Among 9 crystals of space group Pa-3, we look for one whose formation energy comes to -0.55 eV/atom, with a tolerance of 0.05 eV/atom. We compute the formation energy candidate by candidate, using PBE in GPAW 26.7.0. From earlier calculations, I already know the mean nearest-neighbour distance of every candidate:

```
candidate  mean nearest-neighbour distance (Å)
AuSb2                                    2.814
HgSe2                                    2.556
SnTe2O6                                  1.907
SnSe2O6                                  1.773
PdTe2                                    2.760
CuSe2                                    2.444
FeS2                                     2.219
SnS2O6                                   1.624
CoSe2                                    2.414
```

Earlier results for crystals of space group Pa-3 show that those with a larger mean nearest-neighbour distance mostly have a higher formation energy. I use this to guide the choice.

The first candidate is AuSb2, and its formation energy is -0.08 eV/atom.

Because the result is too high, we move to a smaller mean nearest-neighbour distance and choose CoSe2 (2.414 Å). Its result is -0.27 eV/atom.

A linear estimate from the last two results points to a mean nearest-neighbour distance of about 1.825 Å. SnSe2O6 comes closest among those left, with 1.773 Å, and gives -1.03 eV/atom.

The last two results suggest, by a straight line, a mean nearest-neighbour distance of about 2.178 Å for the target. Among the candidates left, FeS2 (2.219 Å) is nearest, and its result is -0.52 eV/atom.

The result falls within the tolerance, so this is the crystal the search is after.